This search looks through 13 crystals that contain selenium for a minimum direct gap of 2.1 eV, within 0.1 eV. I ran LDA calculations in Quantum ESPRESSO for one candidate after another. I took the structures from an earlier relaxation at the PBEsol level.

Below, each candidate is shown with its mean atomic mass, known in advance.

| candidate | structure | mean atomic mass (u) |
|---|---|---|
| BaTiSe3 | P3m1 | 84 |
| YTlSe2 | R-3m | 113 |
| Mg6Te5Se | P3m1 | 72 |
| ZnCd3Se4 | P-43m | 90 |
| BaZrSeO2 | P4/mmm | 68 |
| Be3HgSeS3 | P3m1 | 50 |
| NaBiTeSe | P3m1 | 110 |
| Ge4SnTe2Se3 | R3m | 90 |
| ZnSe | wurtzite | 72 |
| SrMgSe2 | R-3m | 67 |
| WSe3 | P4/ncc | 105 |
| Li3BiSe3 | R3c | 67 |
| In2SeS | Pmn2_1 | 85 |

Earlier results for crystals that contain selenium show that those with a higher mean atomic mass mostly have a smaller minimum direct gap. I use this to guide the choice. My first calculation was for YTlSe2. It gave 1.7 eV. The result is below the target. Next came WSe3, with a lower mean atomic mass of 105 u, which gave 0.5 eV. Against the rule of thumb, WSe3 moved away from the target. Since the mean atomic mass does not decide everything, I carried on. To bring the value up, I picked SrMgSe2, with a lower mean atomic mass (67 u), and got 2.1 eV. With this result inside the tolerance, I have found the crystal, after three runs.